**Search over pressure for a target lattice parameter a of Ta2NbC3 (P-3m1)**

I wanted to find the pressure at which the lattice parameter a of Ta2NbC3 (P-3m1) reaches 3.1544 Å, within 0.0010 Å, using PET-MAD-S 1.6 calculations in UPET. Calculations can be carried out at 0, 1.5, 3 and 6 GPa and at no other setting.

I started at 0 GPa and obtained 3.1608 Å.

At this point the result is too high. I know that pressure usually shortens the lattice parameters, so the next setting to try is 1.5 GPa. It gave 3.1543 Å.

The result lies within the tolerance of the target, so no further runs are needed.

By interpolation between the runs, the value would equal 3.1544 Å at about 1.48 GPa.